Goal: find the biaxial strain in the (0001) plane at which the volume per atom of Zn2HgO3 (R3) equals 13.606 Å³ to within 0.020 Å³. Method: PBEsol calculations in VASP. The available settings are 0, +1.2, +2.4 and +3.6 %. Values between them cannot be run.

At +2.4 %, the first run gives 13.777 Å³. At this point the result is too high. It is known that stretching a crystal usually gives it more volume. Applying this, the next setting is +1.2 %, and the run gives 13.620 Å³. This is within the tolerance, so the search ends.